Solving for the pressure at which YH2F (P4/mmm) reaches a target mean nearest-neighbour distance

Task: find the pressure that brings the mean nearest-neighbour distance of YH2F (P4/mmm) to 2.1140 Å. The result may deviate by 0.0040 Å. We compute with PET-MAD-S 1.6 in UPET 0.3.1. We can run the calculation at 0, 1.5, 3 and 6 GPa, and at no other setting.

A run at 0 GPa comes first. It returns 2.1373 Å. The value so far is too high. We know that pressure usually brings the atoms closer together. The next setting is therefore 3 GPa. It gives 2.0933 Å.

A straight line through the last two runs reaches the target at about 1.6 GPa. The nearest available setting is 1.5 GPa. It gives 2.1141 Å. That lies within the tolerance. The search took three runs.